Selecting a crystal from crystals of space group Cm by its shear modulus

Among 16 crystals of space group Cm, a crystal with a shear modulus of 60.8 GPa is sought, with a tolerance of 2.0 GPa. Each candidate is calculated in turn, using SevenNet-0 in SevenNet.

Earlier calculations provide the mean nearest-neighbour distance of the candidates. The following table summarises them.

| candidate | mean nearest-neighbour distance (Å) |
|---|---|
| Y3ScZrHfO10 | 2.1204 |
| AlIn5P6 | 2.5094 |
| Al5Cu4Ag | 2.4895 |
| LuGa3O6 | 1.9071 |
| ZnIn4GeN6 | 2.0162 |
| MgZn2CdSe4 | 2.5275 |
| Si10GeSn | 2.3831 |
| Mg4CdO5 | 2.0157 |
| FeNi3B4 | 1.9394 |
| TaWMo2P4 | 2.4527 |
| GaIn5As5P | 2.5634 |
| HfTiNb2Si8 | 2.5299 |
| Sc2AlGaSiO8 | 1.8821 |
| AlGaInP3 | 2.4099 |
| In4Ni3Cu2Ag2Pd5 | 2.7173 |
| MgZn6CdO8 | 2.0118 |

Among crystals of space group Cm, a larger mean nearest-neighbour distance mostly goes with a lower shear modulus, as earlier results show. The search uses this to choose the next candidate.

Mg4CdO5 is calculated first. The result is 40.2 GPa. A result that is too low calls for a smaller mean nearest-neighbour distance. The candidate LuGa3O6 has 1.9071 Å. It yields 52.5 GPa. Being below the target, this calls for a candidate with a smaller mean nearest-neighbour distance. Sc2AlGaSiO8, at 1.8821 Å, gives 59.8 GPa. The target was 60.8 GPa, and this result lies within the tolerance. This crystal is therefore the one that was sought.